The search determines the biaxial strain in the (010) plane at which the minimum direct gap of RuSbAs (Pmn2_1) reaches 0.504 eV to within 0.010 eV, using mBJ calculations in VASP 6.6.1. The calculations use structures relaxed earlier with PBE. The computed data cover only the settings -2, -1, 0 and +1 %.

A first calculation at 0 % yields 0.594 eV. To learn which way lowers the value, which is too high, a second run at +1 % follows, with 0.508 eV. This meets the target within the tolerance and concludes the search.